This page records a search among 11 crystals of three elements for a band gap of 5.277 eV (tolerance 0.200 eV). Each candidate was calculated individually with HSE06@PBE as implemented in GPAW. Before these calculations, all structures were relaxed with PBEsol. The following table gives the previously known mean atomic mass for every candidate.

```
candidate     structure  mean atomic mass (u)
KNaSe      half-Heusler                 47.02
Si5Ge6Sn             C2                 57.91
CaPbF4           P2_1/m                 53.88
Sr6GaAs5       P6_3/mcm                 80.84
Cd3Te2S            Imm2                104.08
Na3BrCl2         I4/mmm                 36.63
BaSeO                Cc                 77.43
Zr2HfO6              C2                 50.77
Y3SbO6               R3                 48.45
TaAlO4               Pc                 45.32
KLi3I4            Pm-3m                 70.94
```

The selection is guided by earlier results for crystals of three elements: in these, a higher mean atomic mass mostly goes with a smaller band gap. A first calculation on Sr6GaAs5 yields 1.162 eV. As the result falls short of the target, the search moves to a lower mean atomic mass. The next candidate, Na3BrCl2 (36.63 u), yields 5.891 eV. Linear estimate from the last two results: a mean atomic mass of about 42.37 u. The closest remaining candidate is TaAlO4, at 45.32 u. It gives 5.232 eV. This crystal meets the target within the tolerance and is the one sought.